### BiP3Te4Se2 (Imm2): determination of the pressure required for a specified lattice parameter b

We require the pressure that brings the lattice parameter b of BiP3Te4Se2 (Imm2) to 5.7812 Å (tolerance 0.0100 Å). Runs were made with VASP at the r2SCAN level. Runs are limited to 0, 2, 4 and 6 GPa, and no intermediate settings are available.

A first calculation at 2 GPa yields 5.8526 Å. The result stands too high, and pressure usually shortens the lattice parameters. On that basis 4 GPa is chosen next and gives 5.7790 Å.

That lies within tolerance, and no further runs are needed. Interpolated between runs, the setting for exactly 5.7812 Å is approximately 3.94 GPa.